## Which of the crystals that contain niobium has the wanted formation energy

We search 10 crystals that contain niobium for a formation energy of −2.1518 eV/atom, allowing 0.1000 eV/atom. The candidates are calculated one after another with PBEsol, using CP2K. From earlier calculations we know the mean nearest-neighbour distance of each candidate. These values are collected below.

```
candidate   structure  mean nearest-neighbour distance (Å)
NbN            I4_1md                               2.2179
NbW2Si6          C2/m                               2.6294
BaNbAg2Sb4       P4mm                               2.9580
Ca2TiNbO6      P4/mmm                               2.0965
NbInO4           Cmmm                               2.0115
K2TaNbO6         Amm2                               2.1124
KNbO3             R3m                               2.0776
HfTi2NbO8        Pmmm                               1.9871
ZrNb2PdSi4         Pm                               2.4967
NbTe4          P4/mcc                               2.8964
```

Earlier results for crystals that contain niobium show that those with a larger mean nearest-neighbour distance mostly have a higher formation energy. This guides the choice.

We begin with ZrNb2PdSi4. Its formation energy comes out as −0.5645 eV/atom. Too high. A smaller mean nearest-neighbour distance should help, so the next candidate is NbInO4, with a mean nearest-neighbour distance of 2.0115 Å. It gives −2.2169 eV/atom. With −2.2169 eV/atom, NbInO4 meets the target. In all, two runs were needed.